# Finding the thickness of a film with (110) faces at which InP (zinc blende) reaches a set electron affinity

We look for the thickness of a film with (110) faces that brings the electron affinity of InP (zinc blende) to 3.993 eV, within 0.030 eV, calculating each setting with PBEsol in GPAW. The settings available for the runs are 4.2, 8.3, 12.5 and 16.6 Å, and no others.

Run one is at 12.5 Å. It gives 4.126 eV.

Too high so far. To learn which way to move, we add a run at 4.2 Å, which gives 3.698 eV.

Since the runs at 4.2 Å and 12.5 Å bracket the target, the next setting is 8.3 Å, in between. It gives 3.974 eV.

The value lies within the tolerance of the target, so no further runs are needed.

All runs so far are collected in the following table, in chronological order.

\begin{tabular}{lr}
\hline
thickness (Å) & electron affinity (eV) \\
\hline
12.5 & 4.126 \\
4.2 & 3.698 \\
8.3 & 3.974 \\
\hline
\end{tabular}